# Finding the number of layers that gives CdCl2 (R-3m) a chosen band gap

For CdCl2 (R-3m), we look for the number of layers at which the band gap equals 3.40 eV within 0.02 eV. Each run uses PBEsol+D3(BJ) in Quantum ESPRESSO. Before these calculations, we relax the crystal structures with PBE+D3(BJ). We can run the calculation only at 1, 2, 3 and 5 layers.

The first run, at 3 layers, gives 3.51 eV.

The value exceeds the target, and one point alone gives no direction. We therefore run at 1 layer and find 3.83 eV.

Moving the wrong way on the last step, we switch to 5 layers, on the other side, and find 3.40 eV.

With this value inside the tolerance, the search stops. It takes three runs in all.